The biaxial strain in the (001) plane at which ZrHf3O8 (Amm2) reaches the mean nearest-neighbour distance I was after

My question here is simple: what biaxial strain in the (001) plane brings the mean nearest-neighbour distance of ZrHf3O8 (Amm2) to 2.0713 Å, give or take 0.0010 Å? To find out, I ran SevenNet-0+D3(BJ) calculations in SevenNet. Only the following settings could be computed: -0.75, 0, +0.75 and +1.5 %.

My first run, at -0.75 %, gives 2.0656 Å.

So far the value was too low. It is well established that stretching a crystal usually moves its atoms apart, so the next setting to try was +0.75 %, and it gave 2.0781 Å.

The linear estimate from the last two runs is about -0.07 %. The nearest setting I can use is 0 %, which gives 2.0715 Å.

That is close enough to the target of 2.0713 Å, so the search ends after three runs.

I have gathered all of these runs in the table that follows, listed in the order I ran them.

```
strain (%)  mean nearest-neighbour distance (Å)
-0.75                                    2.0656
0.75                                     2.0781
0                                        2.0715
```